## Search for the share of Al replaced by Y that gives Al2O3 (R-3c) a target volume per atom

At which share of Al replaced by Y does Al2O3 (R-3c) have a volume per atom of 8.573 Å³? A deviation of up to 0.300 Å³ is accepted. The search uses SOGGA calculations run in VASP. Only the settings 0, 25, 50, 75 and 100 % are available for runs.

The first run is made at 50 %. It gives 9.994 Å³.

This is above the target. A second point is needed to see the trend. It is taken at 0 % and gives 8.535 Å³.

The condition is fulfilled. No further runs are needed.

Interpolation between the runs places the exact value of 8.573 Å³ at about 1.3 %.